## Looking through crystals that contain phosphorus for the target volume per atom

This search covers 13 crystals that contain phosphorus. The aim is a volume per atom of 13.01 Å³, within 0.60 Å³, calculated with PET-OMat-S in UPET, one crystal after another.

Each candidate comes with a known mean atomic mass, as follows:

\begin{tabular}{lr}
\hline
candidate & mean atomic mass (u) \\
\hline
Al2Ga6AsP7 (P3m1) & 47.8 \\
Al3Ga2As3P2 (Imm2) & 50.7 \\
Zn3P2O8 (C2/c) & 29.7 \\
Al4AsP3 (Pmm2) & 34.5 \\
In12Bi2SbAs3P6 (P1) & 97.0 \\
InB3Sb2P2 (Pm) & 56.6 \\
Fe2PI (R-3m) & 67.4 \\
Ta4CoP (P4/mcc) & 135.6 \\
LiBeP (P4/nmm) & 15.6 \\
NbWAs2P2 (Cm) & 81.4 \\
Y2VPO8 (I-4m2) & 32.3 \\
Zn2Pb2As3P (C2) & 100.1 \\
Sr2HgP2 (Ibam) & 87.6 \\
\hline
\end{tabular}

Within crystals that contain phosphorus, earlier results show that a higher mean atomic mass mostly means a larger volume per atom. The search relies on this rule for these crystals only.

The calculation for Fe2PI, our first pick, gives 16.27 Å³.

Too high. We pick Al2Ga6AsP7 with a lower mean atomic mass of 47.8 u and obtain 21.22 Å³.

Al2Ga6AsP7 goes the wrong way despite its mean atomic mass. The mean atomic mass alone does not decide the outcome, and the search goes on. We need a lower value and turn to LiBeP, with a lower mean atomic mass of 15.6 u. It returns 13.00 Å³.

That settles it. This crystal is the one sought, found after three runs.